## Solution: choosing the biaxial strain in the (0001) plane that gives SiGe (P-6m2) its wanted strain normal to the plane

The task is to find the biaxial strain in the (0001) plane at which SiGe (P-6m2) has a strain normal to the plane of 0.22 %, within 0.04 %. The runs use r2SCAN in GPAW 26.7.0. Only the following settings are available: -1.6, -0.8, +0.8 and +1.6 %.

A first calculation at +1.6 % yields −0.40 %. The value so far is too low. Since a crystal that is stretched in a plane usually gets thinner across it, the next setting is +0.8 %, which gives −0.20 %.

A straight line through the last two runs reaches the target at about −0.88 %. The nearest available setting is −0.8 %, which gives 0.23 %. Here the result meets the target of 0.22 % within the tolerance, and the search is finished.